The aim is to determine the share of Sb replaced by As for which AlGa2In2Sb5 (Cm) attains a formation energy of -0.27 eV/atom, within a tolerance of 0.01 eV/atom. The calculations are carried out in VASP with PBE. Calculations are available only at the following settings: 0, 40, 60, 80 and 100 %.

The first run, at 0 %, gives -0.14 eV/atom. At the extreme setting used first, the value was too high. This leaves only the settings on one side to be tried. The run at 40 % gives -0.19 eV/atom.

The change went the right way but fell short of the target. The setting is therefore moved further, to 80 %, where the result is -0.27 eV/atom. This lies within the tolerance around the target of -0.27 eV/atom, and the search ends after three runs.